The aim of this series of runs is to find the strain along [001] under uniaxial stress at which the minimum direct gap of WMoSe4 (Pmmn) reaches 1.02 eV, within 0.01 eV. Each run is an AM05 calculation in VASP 6.6.1. The crystal structures used here had already been relaxed with PBE+D3(BJ) before these calculations were run. Because runs are possible only at -4.5, -3, -1.5 and 0 %, any setting outside this list lies beyond what the data set can address.

At 0 %, the starting point, the calculation yields 1.06 eV.

The search began at one end of the settings, where the result turned out too high. Only one direction was left open after that, and the following run, at −1.5 %, gave 1.02 eV.

As this lies within the tolerance of the target, the search ended at this point.